# Looking through films that contain selenium for a given electron affinity

This entry searches 14 films that contain selenium for one with an electron affinity of 4.02 eV, allowing 0.05 eV. I calculate candidates in turn with PBEsol, using GPAW 26.7.0.

Earlier calculations already give the band gap for every candidate. These values are collected in the following table.

\begin{tabular}{lrrr}
\hline
candidate & crystal structure & film & band gap (eV) \\
\hline
SnPb5Se6(010) & C2/m & 12.9 Å & 0.523 \\
SrAlGaSe4(100) & P4/nbm & 7.7 Å & 2.359 \\
Cd3Hg3TeSe2S3(10-10) & P31m & 19.3 Å & 0.443 \\
NaInTeSe(100) & C2/m & 8.0 Å & 1.813 \\
Te5Se(100) & C2 & 5.9 Å & 0.354 \\
Pb5Te2Se3(100) & C2/m & 19.1 Å & 0.605 \\
Zn2Cd2TeSe3(010) & Cm & 6.3 Å & 1.800 \\
Pb3Te2Se(110) & I4/mmm & 9.5 Å & 0.608 \\
Zn2HgTe2Se(100) & Imm2 & 8.6 Å & 1.163 \\
SnSeS(110) & Imma & 10.6 Å & 0.517 \\
InCuSeS(010) & Cc & 11.9 Å & 0.545 \\
TeSe(100) & C2 & 22.3 Å & 0.265 \\
PdPtSe4(010) & P2\_1/c & 5.9 Å & 0.968 \\
Pb2SeS(11-20) & P3m1 & 6.3 Å & 0.420 \\
\hline
\end{tabular}

Among films that contain selenium, the band gap and the electron affinity have mostly moved in opposite directions in earlier results: where the band gap is larger, the electron affinity is usually smaller. The search uses this as a guide.

1. The first candidate is SrAlGaSe4(100), and its electron affinity comes out as 3.75 eV.
2. The result is below the target. I turn to a crystal with a smaller band gap, Zn2Cd2TeSe3(010) (1.800 eV), which gives 3.83 eV.
3. A linear estimate from the last two results gives a band gap of about 0.472 eV. The closest remaining candidate is Cd3Hg3TeSe2S3(10-10) (0.443 eV). Its result is 4.99 eV.
4. Since the value is too high, a larger band gap is needed. Zn2HgTe2Se(100) has 1.163 eV and gives 4.05 eV.

This is the crystal that was looked for, so the search ends here.